### Step by step: choosing the pressure for a wanted volume per atom in ZrN (rock salt)

In this example we wanted to know at which pressure the volume per atom of ZrN (rock salt) reached 11.6 Å³, within 0.1 Å³. We answered this with PBE calculations in CP2K. We could only run calculations at 0, 4, 8 and 16 GPa, so we limited the search to these settings.

As a starting point we chose 0 GPa. The result was 12.2 Å³.

We were too high at this stage. Since pressure lowers the volume per atom, we moved to 8 GPa, on the side that should correct this. That run gave 11.9 Å³.

From the last two points, a straight line gave about 16.0 GPa for the target. The nearest available setting was 16 GPa. It gave 11.6 Å³.

That was close enough, and the search ended here.